Aim: find which of 12 crystals that contain copper reaches a density of 9.01 g/cm³, give or take 0.30 g/cm³. Method r2SCAN, program unnamed, one crystal at a time.

The mean atomic mass is already known for every candidate:

| candidate | mean atomic mass (u) |
|---|---|
| MgScCu2 (Heusler) | 49.1 |
| InCu2Au (P3m1) | 109.7 |
| ZnNiCu2 (P4/mmm) | 62.8 |
| Ti2Al2Cu2PtIr (P-4m2) | 83.0 |
| Ga2Cu2Te3S (C2) | 85.2 |
| Cu2GeSe3 (Cm) | 72.8 |
| Cu3AgGe4P4S4 (R3m) | 52.6 |
| Cu3W4 (P6/mmm) | 132.3 |
| Sc2GaCu (P4/mmm) | 55.8 |
| ZrCu (Cm) | 77.4 |
| Cu4Pt (Immm) | 89.9 |
| Cu7Ge (Fm-3m) | 64.7 |

My choice follows earlier results for crystals that contain copper, in which a higher mean atomic mass mostly came with a higher density. Run 1 is Cu4Pt, giving 12.09 g/cm³. Since the value is too high, I pick Cu7Ge, whose mean atomic mass is lower at 64.7 u. Result: 9.05 g/cm³. This is the crystal sought. Search finished after two runs.